The question was which of these 13 crystals that contain arsenic reaches a formation energy of -0.190 eV/atom, give or take 0.020 eV/atom. I worked through them one by one with PET-OMAD-S+D3(BJ) in UPET 0.3.1.

The table below gives the mean atomic mass of each candidate, known before the search.

| candidate | mean atomic mass (u) |
|---|---|
| Al2GaSb2As (Imm2) | 74 |
| Ga2AsP (R3m) | 61 |
| NaAsTeSe (P3m1) | 76 |
| Mg4AsBr5 (P-62m) | 57 |
| Al4SbAs2P (P-42m) | 51 |
| AlIn2As3 (C222) | 80 |
| Al4As3P (Amm2) | 45 |
| Ga5As4P (R3m) | 68 |
| Al3AsPN (P3m1) | 33 |
| Al3InAs2P2 (Fmm2) | 51 |
| Ga2In4Sb3As3 (C2) | 99 |
| Ga2In3AsP4 (Imm2) | 68 |
| Al3InAs2P2 (C2) | 51 |

I chose with one rule in mind: for crystals that contain arsenic, earlier results show the mean atomic mass and the formation energy mostly rise together, so a higher mean atomic mass points to a higher formation energy. First up was Mg4AsBr5, at -1.313 eV/atom. That was too low. I tried AlIn2As3 next, with a mean atomic mass of 80 u, which is higher, and found -0.197 eV/atom. So this one fits, and I did not need to look further.